This search covers 13 palladium-doped crystals that contain oxygen and targets a maximum gap near the Fermi level of 3.4 eV within 0.1 eV. The maximum gap near the Fermi level is calculated for each candidate in turn, with PBEsol in the unnamed code. Earlier calculations provide the following distances to the site's neighbours for the candidates.

```
candidate	crystal structure	defect	mean distance to neighbours (Å)
TiO2	I4_1/amd	Pd-doped, cell of 30 atoms	1.975
BaNiO3	P6_3mc	Pd-doped, cell of 30 atoms	1.995
SiO2	P3_221	Pd-doped, cell of 54 atoms	1.904
Bi2SeO2	I4/mmm	Pd-doped, cell of 25 atoms	2.517
ZrO2	P4_2/nmc	Pd-doped, cell of 48 atoms	2.006
ZnO	wurtzite	Pd-doped, cell of 36 atoms	2.135
HfTiO4	I-4m2	Pd-doped, cell of 30 atoms	2.008
Cu2O	Pn-3m	Pd-doped, cell of 24 atoms	2.020
ZrHfSi2O8	Cm	Pd-doped, cell of 36 atoms	1.968
SrTiO3	I4/mcm	Pd-doped, cell of 40 atoms	1.975
Ag2BiO3	Pc	Pd-doped, cell of 24 atoms	1.994
Ta2O5	Cmmm	Pd-doped, cell of 28 atoms	1.961
In2O3	R-3c	Pd-doped, cell of 30 atoms	2.111
```

Since earlier results for palladium-doped crystals that contain oxygen mostly pair a larger distance to the site's neighbours with a smaller maximum gap near the Fermi level, we choose candidates accordingly.

The first result, for Pd-doped Cu2O, is 0.2 eV.

The result is below the target. Next is Pd-doped SiO2, with a smaller distance to the site's neighbours of 1.904 Å, giving 3.4 eV.

This is the crystal we were after, which completes the search.